## Pressure needed to reach a target minimum direct gap in MgZnPI (P3m1)

Using HSE06@PBE in GPAW 26.7.0, we determine at which pressure the minimum direct gap of MgZnPI (P3m1) comes to 1.83 eV, within 0.02 eV. The crystal structures were relaxed beforehand with PBEsol, a different method from the one used for the values here. For this question, results exist at 0, 2, 4 and 8 GPa only.

At 0 GPa, the starting point, the result is 1.73 eV.

Run one used an extreme setting and fell short of the target. With only one direction left to try, 2 GPa came next and gave 1.83 eV.

The value is within the tolerance, which completes the search after two runs.